I am looking for a crystal among 11 crystals of four elements whose minimum direct gap is 1.1 eV, give or take 0.1 eV. Each candidate is calculated separately with PBEsol+U in VASP.

From earlier calculations I already have the mean nearest-neighbour distance of every candidate. They are listed here.

```
candidate,structure,mean nearest-neighbour distance (Å)
ScZnAlO4,R3m,1.92
AlGaCu2O4,C2/m,1.86
ZnCdSeS,R3m,2.42
BaSrMg4Sb4,P2/m,2.98
CaTiSb2S6,R3,2.51
Zn4CdSe4S,Imm2,2.40
CdCu2SnO4,C2/m,1.90
LuZn3As2P,P-6m2,2.36
MgZnIr4O8,F-43m,2.02
ZnCdSeS,P3m1,2.43
MgZnCdO3,Cm,1.97
```

Earlier results for crystals of four elements show that those with a larger mean nearest-neighbour distance mostly have a smaller minimum direct gap. This relation guides the choice among the candidates.

1. I began with ScZnAlO4. Its minimum direct gap comes out as 3.7 eV.
2. That is too high, so the next candidate should have a larger mean nearest-neighbour distance. I chose BaSrMg4Sb4, whose mean nearest-neighbour distance is 2.98 Å. It gives 0.8 eV.
3. That is too low, so the next candidate should have a smaller mean nearest-neighbour distance. I chose CaTiSb2S6, whose mean nearest-neighbour distance is 2.51 Å. It gives 0.7 eV.
4. With CaTiSb2S6 the result moved away from the target. So mean nearest-neighbour distance alone does not settle it, and I continue. Since the result is below the target, I picked a crystal with a smaller mean nearest-neighbour distance: LuZn3As2P, at 2.36 Å. It gives 1.0 eV.

That is within tolerance of the target, so this is the crystal the search was for.